Lattice parameter a of ZrTiSe4 (single layer) as a function of share of Se replaced by Te

Search over share of Se replaced by Te for ZrTiSe4 (single layer). Target lattice parameter a: 3.888 Å ± 0.010 Å. Method PBE, program VASP 6.6.1. Runs are possible only at 0, 37.5, 62.5, 87.5 and 100 %.

At 62.5 % the result is 3.783 Å.

Below target. One run does not show which way to go, so 100 % is tried next: 3.884 Å.

This is within tolerance of the target, so the search ends.